**The biaxial strain in the (0001) plane at which Fe3Co3S8 (R-3m) reaches a target mean nearest-neighbour distance**

Which biaxial strain in the (0001) plane gives Fe3Co3S8 (R-3m) a mean nearest-neighbour distance of 2.196 Å, within 0.001 Å? We address this with SevenNet-0 calculations in SevenNet. Calculations are available only at -1.5, 0, +1.5 and +3 %.

The first run, at 0 %, gives 2.180 Å.

The result to date is too low. The next step follows from the fact that stretching a crystal usually moves its atoms apart. Setting +3 % gives 2.196 Å.

It matches 2.196 Å within the tolerance. The search ends after two runs.